## Tuning the mean nearest-neighbour distance of YH2F (P4/mmm) by pressure

We look for the pressure that brings the mean nearest-neighbour distance of YH2F (P4/mmm) to 2.041 Å, within 0.004 Å, calculating each setting with PBEsol in GPAW. The settings available for the runs are 0, 1.5, 3 and 6 GPa, and no others.

The search opens with a run at 0 GPa, which gives 2.123 Å. Our value is too high, and pressure usually brings the atoms closer together. The search therefore moves to 1.5 GPa, where we get 2.099 Å.

A straight line through the last two runs reaches the target at about 5.1 GPa. The nearest available setting is 6 GPa, which gives 2.043 Å. This meets the target of 2.041 Å within the tolerance. The search is complete.